Using rVV10 in the unnamed code, I looked for the biaxial strain in the (001) plane at which the mean nearest-neighbour distance of Ta2Mo2Te7Se (Pm) equals 2.7762 Å to within 0.0006 Å. I could only run the calculations at 0, +0.75, +1.5 and +2.25 %, so the answer has to come from those settings.

I began with 0 %, which gives 2.7668 Å. So far the value was too low. It is well established that stretching a crystal usually moves its atoms apart, so the next setting to try was +1.5 %, and it gave 2.7759 Å. This falls within the tolerance, and I stopped there.